# Crystals that contain tin: looking for a suitable effective electron mass

Among 10 crystals that contain tin, the aim was to find one whose effective electron mass is 0.38 mₑ, give or take 0.01 mₑ. Each candidate was calculated in turn with AM05, using SIESTA. For the geometries, I used structures that had been relaxed with PBEsol beforehand. From earlier calculations, the band gap of each candidate is as follows:

| candidate | structure | band gap (eV) |
|---|---|---|
| Ba3SrSn4O12 | Pmm2 | 1.0 |
| SrSn2PbO6 | I-42m | 1.4 |
| Zn3CdSn2O8 | Pm | 0.7 |
| HfSiGeSnO8 | P2 | 2.3 |
| SnS2 | I-42d | 1.9 |
| GeSn2N4 | P2_1/m | 0.6 |
| TiSn2Pb3O9 | Pm | 1.5 |
| Cd2SiSnO6 | R3 | 1.6 |
| Sr3Zr2SnO9 | P4/mmm | 2.8 |
| Zn2GeSn2O8 | C2/m | 1.6 |

Within crystals that contain tin, earlier results point to a larger effective electron mass for those with a larger band gap in most cases, so I used that as a guide. First up was Sr3Zr2SnO9, at 0.42 mₑ. Being above the target, this pointed towards a smaller band gap, so I took HfSiGeSnO8 next, with a band gap of 2.3 eV, and got 0.38 mₑ. So this is the crystal in question, and the search ended after two runs.